The task: find the pressure at which LaIr3 (R-3m) has a density of 16.681 g/cm³, give or take 0.060 g/cm³. Each trial is a PBEsol calculation run in Quantum ESPRESSO. For this exercise, a calculation can be done at 0, 4, 8, 12 and 16 GPa, but not in between or beyond these values.

At 0 GPa, the first calculation gives 16.374 g/cm³. With the result too low, we use a piece of physics: pressure raises the density. That puts the next setting at 8 GPa, and the calculation gives 16.963 g/cm³. From the last two results, a straight line suggests about 4.2 GPa. So we try 4 GPa, the nearest available setting. The result is 16.680 g/cm³. We are within the tolerance now, and the search stops.